Which of 10 crystals that contain gallium has an effective electron mass of 0.367 mₑ, within 0.010 mₑ? To answer this, I calculated the effective electron mass of one candidate after another with r2SCAN in GPAW 26.7.0. Before these calculations, I relaxed all structures with PBEsol.

For reference, the candidates and their minimum direct gap, known from earlier calculations, are:

```
candidate	minimum direct gap (eV)
AlGaS3 (Pmn2_1)	1.99
Al2GaInO6 (R3)	4.12
Ga3In2As5 (C2)	0.60
AlGaO3 (Pmn2_1)	3.21
AlGaCu2O4 (P-3m1)	2.62
AlGaSe3 (Pmn2_1)	1.05
ScGa2InO6 (R3)	3.64
YScGaN3 (P3m1)	2.23
Al2GaInN4 (I-4)	2.61
AlGaIn2S6 (P-6m2)	0.85
```

In earlier results for crystals that contain gallium, the ones whose minimum direct gap is larger mostly have an effective electron mass that is larger. This trend, which I apply only within crystals that contain gallium, guided the choice.

The first candidate is AlGaSe3, whose effective electron mass comes out as 0.225 mₑ.

The value is below the target. Moving to a larger minimum direct gap, I calculated YScGaN3, whose minimum direct gap is 2.23 eV, and found 0.376 mₑ.

With this result, the crystal meets the target value 0.367 mₑ, and no further candidates were needed.